Task: find the biaxial strain in the (10-10) plane that brings the mean nearest-neighbour distance of Ta3V3GaGe (R3) to 2.5333 Å (tolerance 0.0020 Å). Method: PET-MAD-S 1.6, program: UPET 0.3.1. Only the following settings are available for calculation: -1.5, -0.75, 0, +0.75 and +1.5 %.

Starting at 0 % gives 2.5414 Å. The current result is too high. It is known that stretching a crystal usually moves its atoms apart. The search therefore moves to −1.5 %, which yields 2.5227 Å. From the last two runs, a straight line puts the target near −0.65 %. Taking the closest setting, −0.75 %, gives 2.5322 Å. This meets the target 2.5333 Å within the tolerance. The search ends, having taken three runs.